## Determination of the pressure yielding a specified Poisson's ratio for Ta2O5 (Cmmm)

Calculations with PBEsol in VASP were used to find the pressure at which Ta2O5 (Cmmm) attains a Poisson's ratio of 0.374, within 0.001. The settings available for the runs are limited to 1.5, 3, 4.5 and 6 GPa.

Initially, a value of 0.368 was obtained at 3 GPa.

As the value was too low and the direction of change was not yet known, a second run was made at 6 GPa. It gave 0.381.

According to a straight line through the two latest results, the target lies at about 4.4 GPa. At 4.5 GPa, the nearest possible setting, 0.374 was obtained.

The target of 0.374 was thus met within the tolerance, and no further runs were made.